This search goes through 10 crystals that contain tin to find a shear modulus of 15.0 GPa, within 3.0 GPa. We calculate the shear modulus with optB88-vdW in CP2K for one crystal at a time. Earlier calculations give the volume per atom of each candidate, as the following table lists.

```
candidate     structure  volume per atom (Å³)
SnO           rock salt                 17.35
Ba2TiSnO6         Fm-3m                 13.95
SnSeS              P3m1                 25.49
SnPbTeS          P4/mmm                 31.52
CsSnI2Cl         P4/mmm                 44.73
GeSn2Te2Se        P-3m1                 30.55
SnC         zinc blende                 16.81
HfSnS4            P-3m1                 22.95
SiSn        zinc blende                 28.36
PtSnS4            P-3m1                 21.24
```

Earlier results for crystals that contain tin guide the search. In these crystals, the shear modulus is mostly lower when the volume per atom is larger. Starting with SnO, we find a shear modulus of 29.3 GPa. A larger volume per atom should bring the value down, so we try PtSnS4 (21.24 Å³) and find 27.1 GPa. Joining the last two results by a straight line, we expect the target at a volume per atom of about 42.63 Å³. CsSnI2Cl, at 44.73 Å³, lies nearest and gives 8.7 GPa. Too low, so we pick a crystal with a smaller volume per atom, namely SnPbTeS at 31.52 Å³. It yields 26.1 GPa. The results collected so far and the rule behind the search point to a volume per atom between 31.52 Å³ and 44.73 Å³. The untried candidates do not reach into this window, so the search closes without a find. Of the crystals computed, CsSnI2Cl comes closest, with 8.7 GPa.